### Finding the pressure that gives Si2N2O (Cmc2_1) the wanted volume per atom

Question: which pressure brings the volume per atom of Si2N2O (Cmc2_1) to 12.023 Å³, within 0.090 Å³? We use PBEsol calculations in VASP 6.6.1 to find out. You can run the calculation at 0, 4, 8 and 16 GPa, but at no other setting.

The search starts at 16 GPa, with a result of 10.278 Å³.

So far the result is too low. We use a known fact here: pressure lowers the volume per atom. This points to 4 GPa, which gives 11.590 Å³.

From the last two runs, a straight line points to about 0.0 GPa. We use 0 GPa, the nearest available setting. The result is 12.000 Å³.

That meets the target of 12.023 Å³. No more runs are needed.